The refractive index of In2O3 (R-3c) was to be brought to 1.91, within 0.02, by choosing the share of In replaced by Al. Each run used LDA in VASP 6.6.1. Runs were possible only at 0, 25, 50, 75 and 100 %.

A first calculation at 25 % returned 2.11. Since the result was too high and the direction was not yet known, a run at 50 % was added. It returned 2.03. The result moved toward the target but fell short. A run further on, at 75 %, gave 1.91. As this lay within the tolerance, the search stopped here, having used three runs.